### Selection among crystals of space group R3c that contain oxygen of a crystal with a prescribed Debye temperature

The aim is to identify, among 9 crystals of space group R3c that contain oxygen, one with a Debye temperature of 742.9 K within 10.0 K. The candidates are calculated one after the other with MACE-MPA-0 in MACE 0.3.16. The mean nearest-neighbour distance of each candidate is known from earlier calculations and is listed in the table below.

```
candidate  mean nearest-neighbour distance (Å)
LiNbO3                                  1.9441
TiAlO3                                  1.9026
AlGaO3                                  1.8960
CrFeO3                                  1.9903
MgTiO3                                  1.9003
LiBiO3                                  2.0258
NaNbO3                                  2.0153
LuGaO3                                  2.0027
VGaO3                                   1.9510
```

In earlier results for crystals of space group R3c that contain oxygen, the Debye temperature mostly falls as the mean nearest-neighbour distance rises, a larger mean nearest-neighbour distance going with a lower Debye temperature. This trend guides the selection.

As the first candidate, VGaO3 is taken. Its Debye temperature comes out as 543.5 K.

The value is too low. The next candidate is therefore AlGaO3, whose mean nearest-neighbour distance is smaller, at 1.8960 Å, and for which 748.2 K is obtained.

The result lies within the tolerance of the target, so this is the crystal that was looked for, and the search is concluded after two runs.